## Searching crystals of the Cu3Au type for a wanted Grüneisen parameter

Question: which of these 12 crystals of the Cu3Au type reaches a Grüneisen parameter of 2.01, within 0.05? We answer it with PBEsol in VASP, one candidate per run.

Here is the bulk modulus for each candidate, taken from earlier calculations.

| candidate | bulk modulus (GPa) |
|---|---|
| Zr3Ti | 100.23 |
| PdIr3 | 339.02 |
| TaRh3 | 294.40 |
| LaIn3 | 58.58 |
| NbZn3 | 140.23 |
| Ag3Ir | 164.92 |
| Hf3Ti | 109.65 |
| YIn3 | 62.68 |
| InPt3 | 229.42 |
| LaTl3 | 54.42 |
| ScIn3 | 65.38 |
| RhIr3 | 368.63 |

Which candidate comes next? For crystals of the Cu3Au type, earlier results help. A higher bulk modulus there mostly means a larger Grüneisen parameter. We start with PdIr3. Its Grüneisen parameter comes out as 2.56. The result is too high. Next comes a crystal with a lower bulk modulus. We take InPt3 (229.42 GPa) and get 2.70. With InPt3, we are further from the target than before. The rule of thumb is not exact, and the bulk modulus is not the whole story. We continue. We are above the target. We therefore move to a lower bulk modulus. The candidate ScIn3 has 65.38 GPa and gives 2.02. This matches the target of 2.01. The search ends here.